So for Sc3GaInN5 (I4mm), we're looking for the strain along [001] under uniaxial stress where the uniaxial stress comes out at -1.23 GPa, within 0.20 GPa. The runs are PBE, done in SIESTA. Runs are possible at -1, -0.5, +0.5 and +1 %. That's the full list.

Start with +1 %. It comes out at 2.17 GPa. So far the value is too high. We know that more stretching needs more tensile stress. So the next setting is -0.5 %. It gives -1.19 GPa. This one is within the tolerance. So we are finished. It took two runs.